Finding the pressure that gives MgFePbH6 (F-43m) a chosen band gap

The task is to find the pressure at which the band gap of MgFePbH6 (F-43m) reaches 0.44 eV, within 0.03 eV. We answer this with PBE calculations in CP2K. The geometries used here come from an earlier relaxation with PBEsol. The available settings are 0, 4, 8, 12 and 16 GPa. Calculations at any other setting cannot be requested.

A first run at 0 GPa yields 0.68 eV.

The first run used the setting at one end of the available range, and its result was too high. That leaves only the settings on one side, so the workflow moves on to 8 GPa, which gives 0.43 eV. With that, the target is reached within the tolerance and the workflow stops.